We look among 11 crystals that contain aluminium for one with a formation energy of -0.68 eV/atom, within 0.02 eV/atom. The formation energy is calculated with PBEsol in Quantum ESPRESSO 7.5, one candidate after another. We begin from the volume per atom of the candidates, taken from earlier calculations and given in the table that follows.

| candidate | structure | volume per atom (Å³) |
|---|---|---|
| AlIn2P3 | P-3m1 | 18.81 |
| Ti3TaAl8 | Imm2 | 15.58 |
| Mn3AlNi4 | Im-3m | 11.78 |
| AlGa2InSe6 | R3 | 22.00 |
| AlInBiP | R3m | 28.44 |
| AlGa3In2As6 | Cm | 24.46 |
| Y2AlIn3N6 | Cm | 12.59 |
| Al3Sb2As | I-4m2 | 26.95 |
| AlAgO2 | P6_3/mmc | 10.99 |
| AlGa2InAs4 | P3m1 | 24.10 |
| Al4Co2NiIr | P4/mmm | 11.98 |

Among crystals that contain aluminium, a larger volume per atom mostly goes with a higher formation energy, as earlier results show. This tells us which candidates to try first.

Starting with AlGa2InSe6, we obtain a formation energy of -0.51 eV/atom. Too high. Following the rule of thumb, we move to a smaller volume per atom and calculate AlIn2P3 (18.81 Å³), which gives -0.13 eV/atom. Here the rule of thumb fails, since AlIn2P3 lies further from the target than before. Other factors besides the volume per atom play a part, and the search continues. To bring the value down, the next candidate is Al4Co2NiIr, with a smaller volume per atom, namely 11.98 Å³. Its result is -0.67 eV/atom. This value lies within the tolerance of the target, so this crystal is the one we were looking for.